### Tuning the lattice thermal conductivity at 300 K of CaMg2As2 (P-3m1) by pressure

Aim: find the pressure at which CaMg2As2 (P-3m1) has a lattice thermal conductivity at 300 K of 7.0 W/(m K) (tolerance 0.1 W/(m K)). Method: PET-OMat-S, run in UPET. Calculations are limited to the settings 0, 1, 2, 3 and 4 GPa.

Began at 0 GPa and got 5.4 W/(m K).

A value below the target at the end of the range leaves only one direction open. The run with 2 GPa comes next and gives 6.5 W/(m K).

The last two runs, joined by a straight line, meet the target at roughly 2.9 GPa. Using 3 GPa, the nearest available, gives 7.0 W/(m K).

This is close enough to 7.0 W/(m K), so the search ends here, after three runs.